Using MACE-MPA-0 in MACE 0.3.16, we calculate the density of 9 crystals of space group Imma one by one until we find a value within 0.2 g/cm³ of 3.8 g/cm³. Each candidate's mean atomic mass is known beforehand and appears in the table below.

| candidate | mean atomic mass (u) |
|---|---|
| LuGaPb | 150.6 |
| LuGaGe | 105.8 |
| Ge2SiN4 | 32.8 |
| LaMnFe | 83.2 |
| ReSnS4 | 72.2 |
| LuGaSn | 121.1 |
| CaTiO3 | 27.2 |
| HfSnS4 | 70.9 |
| VSnS4 | 49.6 |

Among crystals of space group Imma, a higher mean atomic mass has mostly gone with a higher density in earlier results, and this guides which candidate to try next. The calculation for LaMnFe, our first candidate, returns 7.8 g/cm³. To bring the value down toward the target, we try a lower mean atomic mass. CaTiO3, at 27.2 u, gives 3.9 g/cm³. This crystal falls within the tolerance of the target, so the search ends with it.